**Choice of the biaxial strain in the (001) plane for a given minimum direct gap of Sc4InN5 (I4/m)**

At which biaxial strain in the (001) plane does the minimum direct gap of Sc4InN5 (I4/m) reach 1.379 eV, within 0.010 eV? We answer this with PBEsol calculations in VASP. The choice of setting is limited to -1.5, -0.75, 0, +0.75 and +1.5 %.

First run: −1.5 %, giving 1.332 eV. The search started at an end of the range. That result is too low. The remaining settings all lie on one side. We run −0.75 % next and obtain 1.384 eV.

This is within the tolerance, so the search ends. For exactly 1.379 eV, interpolation between runs gives a setting of about −0.822 %.